Screening the degree of spin polarisation near the Fermi level of crystals of space group P4/mmm

To find a crystal with a degree of spin polarisation near the Fermi level of 68.04 % within 3.00 % among 10 crystals of space group P4/mmm, candidates are calculated one after another with LAK in VASP 6.6.1. For each candidate, the volume per atom is known from earlier calculations and appears in the following table.

```
candidate  volume per atom (Å³)
Ba2TaRuO6                  13.9
TiCrCN                      9.8
Fe3Ni2Pt                   12.8
Ba2TaFeO6                  13.8
SrRu2PbO6                  12.8
Fe3Pd2Pt                   14.6
Fe3Co2Pt                   12.9
CrSO6                      10.9
BaSrRu2O6                  13.0
Ba2RuSnO6                  14.0
```

Earlier results show a trend among crystals of space group P4/mmm: the volume per atom and the degree of spin polarisation near the Fermi level mostly rise together, so a larger volume per atom points to a higher degree of spin polarisation near the Fermi level. The candidates are chosen accordingly. TiCrCN comes first and gives 16.92 %. This is too low, so a crystal with a larger volume per atom is next: Fe3Ni2Pt, with 12.8 Å³. It gives 63.76 %. From a linear estimate, the target should correspond to a volume per atom of about 13.1 Å³. Next is BaSrRu2O6, whose volume per atom of 13.0 Å³ is nearest to that, giving 66.08 %. With this result the crystal sought is found, and no further candidates are examined.